We search for the biaxial strain in the (001) plane that brings the density of CsY2AsC (P4mm) to 3.816 g/cm³ ± 0.005 g/cm³. All runs use PBE in GPAW. Runs are possible only at -1, -0.5, 0, +0.5 and +1 %.

The first run, at -0.5 %, gives 3.792 g/cm³. The current result is too low. It is known that stretching a crystal usually lowers its density. This points to -1 %, which gives 3.818 g/cm³. This value is within the tolerance of the target. The search took two runs in total. An interpolation between runs puts the exact value of 3.816 g/cm³ at about -0.962 %.